At which pressure does the density of states near the Fermi level of Ge5C3 (P3m1) come to 0.326 states/eV per atom, within 0.004 states/eV per atom? Calculations with optB86b-vdW in VASP 6.6.1 answer the question. The calculations start from structures already relaxed with r2SCAN. Runs exist only at the following settings: 0, 4, 8 and 12 GPa.

Starting at 12 GPa, the calculation gives 0.256 states/eV per atom. The search opens at the extreme setting, and the result falls short of the target. Settings on one side are all that is left, and the next run, at 8 GPa, yields 0.313 states/eV per atom.

We keep the direction and extend the step to 4 GPa, which returns 0.324 states/eV per atom. The result is close enough to the target, and no further run is needed.